Using PET-OMat-S+D3(BJ) in UPET 0.3.1, we searched for the pressure at which the volume per atom of CaClF (P4/nmm) equalled 16.4 Å³ within 0.1 Å³. Only 0, 2.5, 5 and 10 GPa were open to calculation, so the answer had to be chosen from among these values.

The first run, at 0 GPa, gave 17.0 Å³. The result so far was too high. Since pressure lowers the volume per atom, the next run used 2.5 GPa, which gave 16.4 Å³. This was within the tolerance of the target, and the search ended after two runs.